This search sought the pressure giving Pd6Si2Ge (P-6) a volume per atom of 14.003 Å³, within 0.030 Å³. All runs used PBEsol with GPAW. Runs were possible only at 0, 3, 6 and 9 GPa.

The search started at 0 GPa, which gave 14.207 Å³. The last value came out too high. As pressure lowers the volume per atom, the appropriate side was clear, and 6 GPa produced 13.797 Å³.

A linear estimate from the last two runs put the target near 3.0 GPa. The run at 3 GPa, the closest setting available, gave 13.993 Å³. This was close enough to 14.003 Å³ to end the search. In total it took three runs.